Setting the mean nearest-neighbour distance of NiCu (R-3m) by way of the thickness of a film with (11-20) faces

The question is at what thickness of a film with (11-20) faces the mean nearest-neighbour distance of NiCu (R-3m) equals 2.4092 Å, give or take 0.0010 Å. Each run is a SevenNet-0 calculation in SevenNet 0.13.0. Only a fixed set of settings can be run here: 5, 6.3, 7.5 and 8.8 Å.

The search begins at 8.8 Å, with a result of 2.4197 Å. We started at the end of the range, and the result came out too high. That leaves settings on one side only. Next is 6.3 Å, which gives 2.4063 Å. Since the target falls between 6.3 Å and 8.8 Å, we try 7.5 Å, in between, and get 2.4088 Å. That meets the target. At 7.5 Å, the value is 2.4088 Å, and the search took three runs.

All runs described above, in the order they were made:

| thickness (Å) | mean nearest-neighbour distance (Å) |
|---|---|
| 8.8 | 2.4197 |
| 6.3 | 2.4063 |
| 7.5 | 2.4088 |